At which pressure does the lattice parameter c of TaNbAl6 (C2/m) reach 7.5163 Å, within 0.0060 Å? We answer this with LDA calculations in SIESTA. Only 0, 2, 4 and 8 GPa can be chosen as settings for a run.

The first run, at 0 GPa, gives 7.5823 Å. So far the result is too high. We know that pressure usually shortens the lattice parameters, and this tells us which side to move to. The next setting is 2 GPa, and it gives 7.5487 Å. Drawing a straight line through the last two points, we expect the target at about 3.9 GPa. At 4 GPa, the nearest setting we can use, the result is 7.5170 Å. With this, we are within the tolerance of the target, and no further runs are needed.

All the runs above appear in the table below, in the order in which they were performed.

```
pressure (GPa)   c (Å)
0               7.5823
2               7.5487
4               7.5170
```